At which pressure does the lattice parameter a of Ti2CS (P6_3/mmc) reach 3.1394 Å, within 0.0020 Å? I answered this with LDA calculations in SIESTA. Runs are possible at 0, 2, 4 and 8 GPa and at no other settings.

I started at 0 GPa, which gives 3.1495 Å.

The result so far is too high. Since pressure usually shortens the lattice parameters, I moved to 2 GPa, which gives 3.1389 Å.

That is close enough to 3.1394 Å, so I ended the search here.